Setting the mean nearest-neighbour distance of MgZnSiGeO6 (R3) through the biaxial strain in the (0001) plane

You want to know what biaxial strain in the (0001) plane brings the mean nearest-neighbour distance of MgZnSiGeO6 (R3) to 1.8406 Å, give or take 0.0020 Å. I find out with rigid-ion Morse in LAMMPS. The available runs cover -3, -1.5, 0, +1.5 and +3 %, with nothing in between.

My first run is at 0 %. It gives 1.8247 Å.

The value so far is too low. Since stretching a crystal usually moves its atoms apart, I move to +3 %, which gives 1.8404 Å.

This meets the target 1.8406 Å within the tolerance, so no further runs are needed.